Take 15 crystals that contain lithium. We look for a mean nearest-neighbour distance of 2.54 Å, with a tolerance of 0.03 Å. We calculate one crystal after another with MACE-MPA-0 in MACE.

The mean atomic mass is available for all candidates. Here are the values:

| candidate | structure | mean atomic mass (u) |
|---|---|---|
| NaLiTa2S6 | Cmmm | 58.4 |
| LiInS2 | R-3m | 46.5 |
| KLi3Nb4O12 | R3 | 31.2 |
| KLi2AuO2 | I4mm | 47.0 |
| Li2LuMg | Heusler | 53.3 |
| Na2Li2SeO | R3m | 25.8 |
| Li4MgCdO4 | C2/m | 22.8 |
| Li2NbOsO6 | R-3 | 39.3 |
| LiAlS2 | P3m1 | 24.5 |
| LiDyS2 | R-3m | 58.4 |
| LiCuIr2O6 | R3 | 55.1 |
| Li4AlCu2Ag | R-3m | 36.2 |
| LiO | zinc blende | 11.5 |
| LiCuH2 | R-3m | 18.1 |
| Li4Fe4As3P | Amm2 | 42.2 |

Among crystals that contain lithium, earlier results link the two properties. A higher mean atomic mass mostly comes with a larger mean nearest-neighbour distance. That guides the next choice.

1. First up is LiCuIr2O6, which gives 1.92 Å.
2. Below target. We go to NaLiTa2S6, with its higher mean atomic mass of 58.4 u, and get 2.52 Å.

This meets 2.54 Å within the tolerance. So the search has found its crystal.